# Selection among crystals that contain yttrium by longitudinal speed of sound

The question is which of 11 crystals that contain yttrium has a longitudinal speed of sound of 3.7 km/s, within 0.2 km/s. The longitudinal speed of sound is calculated for one candidate at a time with PET-OMAD-S in UPET. Earlier calculations give the mean nearest-neighbour distance of each candidate. The table lists these values.

| candidate | mean nearest-neighbour distance (Å) |
|---|---|
| Y6ScGaN8 (C2/m) | 2.3363 |
| YTi3N4 (Pm-3m) | 2.1937 |
| LiYZnP2 (Pmmm) | 2.5471 |
| Y2Sc2AlN5 (I4/mmm) | 2.1361 |
| Ba2YBiO6 (Fm-3m) | 2.2892 |
| CsYSe2 (R-3m) | 3.0317 |
| YPt3 (Cu3Au type) | 2.8709 |
| YAu (CsCl type) | 3.0721 |
| Y3ScSb4 (Pm-3m) | 3.0256 |
| LaYS2 (P4/mmm) | 2.8221 |
| Ba2YNbO6 (Fm-3m) | 2.2111 |

Earlier results for crystals that contain yttrium show a trend. Those with a larger mean nearest-neighbour distance mostly have a lower longitudinal speed of sound. This guides the choice of candidate.

The first candidate is YPt3. Its longitudinal speed of sound comes out as 4.1 km/s.

The target is lower. Hence Y3ScSb4 is tried, whose mean nearest-neighbour distance is larger at 3.0256 Å. Its value is 4.2 km/s.

The result for Y3ScSb4 moved away from the target. This runs against the rule of thumb. So the mean nearest-neighbour distance is not all that counts. The search goes on. A crystal with a larger mean nearest-neighbour distance is needed because the last value is too high. The choice falls on YAu (mean nearest-neighbour distance 3.0721 Å), which gives 3.6 km/s.

This result meets the target of 3.7 km/s. The search ends with this crystal.